We have 10 crystals that contain sulfur and want one with a minimum direct gap of 1.21 eV, allowing 0.06 eV. Calculations with G0W0@PBE in VASP are made for one candidate at a time. The crystal structures used here had been relaxed beforehand with r2SCAN+D3(BJ). The table below lists the mean atomic mass of each candidate, which is already known.

| candidate | mean atomic mass (u) |
|---|---|
| ScInS3 (P3m1) | 51.19 |
| Zr2HfSe3S3 (P3m1) | 77.11 |
| W4Se3S5 (Pm) | 94.38 |
| BaS2 (I4/mmm) | 67.15 |
| Hf2Se3S (P3m1) | 104.33 |
| Bi2S3 (R-3m) | 102.83 |
| W2TeSe2S (P3m1) | 114.21 |
| GeSnS4 (P3m1) | 53.26 |
| ZrHfSnS6 (P3m1) | 64.53 |
| ZrS2 (CdI2 type) | 51.78 |

To choose the next candidate, we use a trend seen in earlier results for crystals that contain sulfur: where the mean atomic mass is higher, the minimum direct gap is mostly smaller.

The first candidate is Zr2HfSe3S3, and its minimum direct gap comes out as 2.11 eV.

This is too high, so we turn to a crystal with a higher mean atomic mass: W2TeSe2S, whose mean atomic mass is 114.21 u. It gives 1.22 eV.

That is close enough to the target of 1.21 eV, so this crystal is our answer.